**Comparing crystals of four elements against a target minimum direct gap**

The aim is to find, among 10 crystals of four elements, a crystal with a minimum direct gap of 1.505 eV within 0.040 eV. Candidates are calculated one after another with LDA in CP2K.

For each candidate, the mean nearest-neighbour distance is already available from earlier calculations.

| candidate | structure | mean nearest-neighbour distance (Å) |
|---|---|---|
| KLaTiO4 | P4/nmm | 2.10 |
| Al2GaAs2P | P3m1 | 2.39 |
| CdGeH2O4 | Pm | 1.40 |
| ZrZnCu2Se4 | I-42m | 2.41 |
| MgPbTeSe | P3m1 | 2.75 |
| Sc2AlGaS6 | R3 | 2.39 |
| KLaSn2O6 | I-42m | 2.14 |
| Hg4Pb4SeS7 | Cm | 2.59 |
| Y2GeSb2Te7 | P3m1 | 2.96 |
| YSc2Al2N5 | R-3m | 2.15 |

Earlier results for crystals of four elements show that those with a larger mean nearest-neighbour distance mostly have a smaller minimum direct gap. This guides the choice of candidates. We start with Y2GeSb2Te7, which gives 0.547 eV. The value falls short of the target, so the next choice is YSc2Al2N5, whose mean nearest-neighbour distance is smaller at 2.15 Å. Its result is 1.256 eV. Too low. A smaller mean nearest-neighbour distance should help, so KLaTiO4 (2.10 Å) comes next and yields 2.546 eV. Since the value is too high, we turn to KLaSn2O6, with a larger mean nearest-neighbour distance of 2.14 Å. The result is 1.785 eV. The search ends here without a match. From the results so far and the rule that guided the search, the wanted crystal should have a mean nearest-neighbour distance between 2.14 Å and 2.15 Å, but none of the untried candidates falls in that range. The closest result came from YSc2Al2N5, at 1.256 eV.